This section searches 12 crystals that contain vanadium for a formation energy of -0.2404 eV/atom within 0.0500 eV/atom, calculating one candidate after another with r2SCAN in the unnamed code.

Known volume per atom of the candidates (earlier calculations):

\begin{tabular}{lrr}
\hline
candidate & structure & volume per atom (Å³) \\
\hline
V7Pt & Im-3m & 13.34 \\
Ta2VN3 & R32 & 10.09 \\
V2Mo & cubic Laves & 14.15 \\
Nb3VN4 & Pmm2 & 10.16 \\
VMo7C4 & P3m1 & 12.28 \\
V3In3N8 & P-6 & 14.86 \\
Ta6VC7 & Immm & 10.85 \\
ZrHfV4 & Cm & 16.40 \\
HfTaVC2 & R3m & 12.48 \\
VCu2 & Immm & 11.96 \\
TaVSi & P4/nmm & 15.45 \\
TaV5CN5 & P3m1 & 9.05 \\
\hline
\end{tabular}

Rule from earlier results, limited to crystals that contain vanadium: a larger volume per atom mostly goes with a higher formation energy. This rule guides the choice.

HfTaVC2 is calculated first. Its formation energy is -0.6874 eV/atom. The result falls short of the target. The next candidate has a larger volume per atom: V2Mo (14.15 Å³), giving 0.0049 eV/atom. A straight line through the last two results puts the target at a volume per atom of about 13.56 Å³. Of the crystals left, V7Pt comes nearest, with 13.34 Å³, and gives -0.2471 eV/atom. This crystal is the one sought, and the search ends after three runs.